Crystals that contain aluminium: search for a set volume per atom

The target was a volume per atom of 13.8 Å³, within 0.5 Å³, among 12 crystals that contain aluminium. Each candidate was calculated separately with r2SCAN in VASP 6.6.1. For all candidates, the mean atomic mass had been known in advance:

| candidate | mean atomic mass (u) |
|---|---|
| Li2AlPd (F-43m) | 37 |
| AlGa4Sb3N2 (R3m) | 70 |
| ScAl2InO6 (P-3m1) | 31 |
| AlAgPtRh (Pmmm) | 108 |
| La2AlRuO6 (R-3) | 50 |
| RbAlC2O6 (R-3) | 23 |
| AlIn5As6 (Cm) | 88 |
| MgAl2Cu (Cmcm) | 35 |
| Al3SbAs2 (P3m1) | 59 |
| AlGaAg2O4 (P-6m2) | 47 |
| Al8Cu3Ru (C222) | 42 |
| BaLaAlO4 (I4mm) | 52 |

Earlier results for crystals that contain aluminium had shown that those with a higher mean atomic mass mostly had a larger volume per atom. This guided the choice of candidates.

Al8Cu3Ru was calculated first and gave 14.7 Å³. Since the value was above the target, the search moved to a lower mean atomic mass with Li2AlPd, at 37 u, which gave 14.0 Å³. This crystal met the tolerance, and the search stopped after two runs.